## Biaxial strain in the (0001) plane as a handle on the band gap of Ca2AsCl (P3m1)

In this exercise, the biaxial strain in the (0001) plane is varied until the band gap of Ca2AsCl (P3m1) lies within 0.02 eV of 1.51 eV. The band gap is calculated with LDA in Quantum ESPRESSO 7.5. Before these calculations, the structures had been relaxed with another method, PBEsol. You may choose from -1.5, 0, +1.5 and +3 %, and no other settings are possible.

The search begins at +3 %, which gives 1.67 eV. Since the starting setting was an extreme one and its result came out too high, the search can only move in one direction. Trying +1.5 % gives 1.62 eV. Taking a straight line through the last two points, the target falls at about -1.8 %. Running at the nearest setting, -1.5 %, gives 1.46 eV. Next, a linear estimate from the last two runs gives about -0.6 %, so the run is made at 0 %. It gives 1.55 eV. The search ends without a match. The settings -1.5 % and 0 % are next to each other among those available, and 1.51 eV falls between their results, but neither result is within the tolerance. The nearest is 0 % at 1.55 eV, and a linear interpolation puts the target at roughly -0.7 %.